### Picking one of the crystals that contain oxygen by its density

The task is to find which of 11 crystals that contain oxygen reaches a density of 6.4 g/cm³ ±0.1 g/cm³. Candidates are run one by one with r2SCAN in VASP.

The table gives the mean atomic mass, known beforehand for all candidates.

\begin{tabular}{lr}
\hline
candidate & mean atomic mass (u) \\
\hline
HfTi2TaO8 (Imm2) & 48.60 \\
NbCuO3 (Cc) & 40.89 \\
Zr3HfO8 (Amm2) & 48.35 \\
Ti3CuAgP6TeO24 (R3) & 28.12 \\
MgCdMo2O8 (P2) & 38.05 \\
Ba2CuAg3O4 (C2/m) & 72.58 \\
KLaZrSnO6 (I-4) & 48.39 \\
Ba4NbInO8 (C2/m) & 63.22 \\
Mg3CuO4 (Pm-3m) & 25.06 \\
Ag3O4 (P2\_1/c) & 55.37 \\
BaSc2ZrO6 (P4/mmm) & 41.45 \\
\hline
\end{tabular}

Among crystals that contain oxygen, those with a higher mean atomic mass have mostly had a higher density in earlier results. That guides which candidate to try.

The first candidate is Ba2CuAg3O4, with a density of 6.7 g/cm³.

Above the target. A lower mean atomic mass is tried with Ba4NbInO8 (63.22 u), which gives 6.3 g/cm³.

This crystal fits, so the search stops.